The question here is at which biaxial strain in the (11-20) plane the band gap of LiHF2 (R-3m) reaches 10.415 eV, within 0.020 eV. Calculations with HSEsol in VASP answer it. Before these calculations, the structures were relaxed with PBEsol, which is a different method from the one used for the values here. Keep in mind that we can only run the calculations at 0, +1.5, +3 and +4.5 %, so the answer has to be one of those settings.

I started at +4.5 %, which gives 10.009 eV.

Starting at an extreme setting has a useful consequence here: the value was too low, so every remaining candidate lies on the same side. The next run used +1.5 % and returned 10.293 eV.

A linear estimate from the last two runs suggests +0.2 %. I ran the nearest available setting, 0 %, and got 10.421 eV.

That is within the tolerance, so the search stops here.